### Matching a target formation energy among crystals of three elements

To find which of 10 crystals of three elements came to a formation energy of -1.601 eV/atom, within 0.100 eV/atom, candidates were calculated singly in VASP 6.6.1 with PBE.

For all candidates, the mean atomic mass was known beforehand:

\begin{tabular}{lrr}
\hline
candidate & structure & mean atomic mass (u) \\
\hline
Zr3NbN4 & I4/mmm & 52.8 \\
Ta4Ni4Si7 & I4/mmm & 77.0 \\
Zn9Cr2Si3 & P-3m1 & 55.5 \\
Nb4Mn4As7 & Fmm2 & 74.4 \\
TlMo3N & Pm-3m & 101.2 \\
Na2VF6 & P-3m1 & 23.4 \\
MgSiO3 & C2/c & 20.1 \\
Ni3AuGe6 & R-3m & 80.9 \\
K2SnTe3 & Cmce & 96.6 \\
CoNiAs2 & Pmma & 66.9 \\
\hline
\end{tabular}

For crystals of three elements, earlier results indicated that the formation energy was mostly higher where the mean atomic mass was higher. This rule guided the search.

For the first candidate, CoNiAs2, the result was -0.270 eV/atom. The result was too high, so a crystal with a lower mean atomic mass was taken next: Na2VF6, whose mean atomic mass is 23.4 u. It gave -2.813 eV/atom. A straight line through the last two results put the target at a mean atomic mass of about 44.1 u. Of the remaining candidates, Zr3NbN4 came nearest, at 52.8 u, and it gave -1.563 eV/atom. With this result the crystal sought was found, and no further candidates were calculated.